# Exercise: adjusting the biaxial strain in the (0001) plane to set the volume per atom of GaInP2 (P3m1)

Using tblite with GFN1-xTB, we search for the biaxial strain in the (0001) plane at which the volume per atom of GaInP2 (P3m1) equals 23.1 Å³ within 0.1 Å³. Calculations can only be run at the following settings: -4.5, -3, -1.5 and 0 %.

We start at 0 %, which gives 24.1 Å³. The value so far is too high. Since stretching a crystal usually gives it more volume, the next setting should be −1.5 %, which gives 23.6 Å³. From a straight line through the two most recent points, the target lies near −3.0 %. At −3 %, the nearest available setting, the result is 23.1 Å³. As this falls within the tolerance, we stop the search, having made three runs in total.